The task: among 9 crystals of three elements, find a crystal with a maximum zone-centre phonon frequency without LO shift of 358.60 cm⁻¹, within 20.00 cm⁻¹. VASP 6.6.1 with r2SCAN calculates one candidate after another.

The known mean atomic mass of all candidates appears in the following table.

```
candidate              mean atomic mass (u)
CuScO2 (R-3m)                            35
B2SbAs (R3m)                             55
MgCdO2 (Pmmn)                            42
TiGeO4 (Cmmm)                            31
V2RuMo (Heusler)                         75
CaAlGe (P-6m2)                           47
ScNiSb (half-Heusler)                    75
Ga4As3P (Cm)                             67
In7Au4Pd (P-43m)                        142
```

Earlier results for crystals of three elements show that those with a higher mean atomic mass mostly have a lower maximum zone-centre phonon frequency without LO shift, and this guides the choice of the next candidate. The search starts with TiGeO4, whose maximum zone-centre phonon frequency without LO shift comes out as 826.31 cm⁻¹. A higher mean atomic mass should bring the value down, so we try V2RuMo (75 u) and find 255.42 cm⁻¹. Joining the last two results by a straight line, we expect the target at a mean atomic mass of about 67 u. Ga4As3P, at 67 u, lies nearest and gives 347.59 cm⁻¹. This value meets the target of 358.60 cm⁻¹, so the search has found its crystal.